To find a crystal among 13 crystals that contain calcium with an elastic constant C44 of 89.65 GPa, within 3.00 GPa, the candidates were calculated one by one with SevenNet-0, using SevenNet.

Before the search, the formation energy of every candidate was available from earlier work, and these values were tabulated as follows.

```
candidate          structure  formation energy (eV/atom)
Ca2TaAlO6              Fm-3m                      -3.061
Ca3ZnS4                Pm-3m                      -1.676
Ca2FeMoSi2             P-4m2                      -0.415
Na2CaSiO4              I-42m                      -2.446
Ca3GeAs                Pm-3m                      -0.584
CaTiO3      cubic perovskite                      -3.124
Ca3SeO2                P-3m1                      -2.477
Ca2Hg3Si                R-3m                      -0.283
Ca3Ag3As2P             P-62m                      -0.765
Ca2SnPbO6             P4/mmm                      -1.790
CaRuO3      cubic perovskite                      -1.679
Ca3MgO4               P4/mmm                      -2.846
Sr2CaO3                P-3m1                      -2.814
```

Earlier results for crystals that contain calcium showed that those with a higher formation energy mostly had a lower elastic constant C44, and this guided the choice of candidates.

1. Starting with Ca3Ag3As2P, the elastic constant C44 was found to be 22.11 GPa.
2. The result was too low. A candidate with a lower formation energy was therefore chosen, CaTiO3 at -3.124 eV/atom, and it gave 90.53 GPa.

The search therefore ended with this crystal, which came within the tolerance of the target.